Searching among films with (10-10) faces for a wanted surface energy

Here we search 8 films with (10-10) faces for one with a surface energy of 1.4 J/m², with a tolerance of 0.1 J/m². Each step is a PBEsol calculation in GPAW for a single candidate.

Earlier calculations give the mean nearest-neighbour distance for every candidate, as shown in the following table.

```
candidate       crystal structure    film  mean nearest-neighbour distance (Å)
Al(10-10)                     hcp   4.9 Å                                2.737
Ta2C(10-10)             CdI2 type  13.4 Å                                2.152
ZnCu(10-10)                  R-3m   5.3 Å                                2.477
NbW2(10-10)                 P-3m1  15.6 Å                                2.668
CdSe(10-10)              wurtzite   3.7 Å                                2.560
CsTaTe3(10-10)           P6_3/mmc  13.8 Å                                2.984
Ru2B3(10-10)             P6_3/mmc   7.5 Å                                1.992
GaSb(10-10)              wurtzite  14.9 Å                                2.624
```

Earlier results for films with (10-10) faces show that those with a larger mean nearest-neighbour distance mostly have a lower surface energy. We can use this to guide our choice.

Our first calculation is for CsTaTe3(10-10), with a result of 0.1 J/m².

Too low. The next candidate should have a smaller mean nearest-neighbour distance, so we take Al(10-10), at 2.737 Å, and get 0.9 J/m².

A linear estimate from the last two results suggests a mean nearest-neighbour distance of about 2.583 Å. Among the crystals still left, CdSe(10-10) is nearest, at 2.560 Å. Its result is 0.3 J/m².

Against our expectation, CdSe(10-10) gives a result further from the target. Clearly more than the mean nearest-neighbour distance matters here, and we carry on. We are below the target, so we go to ZnCu(10-10), whose mean nearest-neighbour distance of 2.477 Å is smaller. This gives 1.4 J/m².

This crystal matches the target closely enough, and the search is complete.